Among 10 crystals that contain nitrogen, we looked for an effective hole mass of 1.674 mₑ to within 0.090 mₑ, calculating one candidate at a time with r2SCAN in VASP 6.6.1.

The table below lists the minimum direct gap of each candidate, taken from earlier calculations.

```
candidate         minimum direct gap (eV)
ScInN2 (Pmc2_1)                     2.569
ScAlN2 (P4/mmm)                     1.136
Al5AsP3N (R3m)                      0.403
Si5SnN8 (Pm)                        3.725
CuBiNF (P3m1)                       0.834
YScN2 (Pmmn)                        0.467
YScAl2N4 (P4mm)                     0.627
Li6NCl3 (P-3m1)                     2.830
Sc3Ga3In2N8 (Pm)                    1.697
Sc4AlBN6 (P3m1)                     2.624
```

Earlier results had shown that, for crystals that contain nitrogen, the minimum direct gap and effective hole mass mostly rise together, a larger minimum direct gap going with a larger effective hole mass. This informed the choice.

The search began with Sc4AlBN6. Its effective hole mass was 4.607 mₑ.

The value was above the target. We moved to a smaller minimum direct gap and took Al5AsP3N (0.403 eV), which gave 0.365 mₑ.

The last two results, on a straight line, pointed to a minimum direct gap of about 1.088 eV. Among those left, ScAlN2 (1.136 eV) was nearest. Its result was 0.322 mₑ.

ScAlN2 did not follow the rule of thumb: its result lay further from the target. The minimum direct gap was not all that mattered, so we kept going. Since the result was too low, we chose ScInN2, with a larger minimum direct gap (2.569 eV). Its result was 1.616 mₑ.

So this was the crystal in question, found after four runs.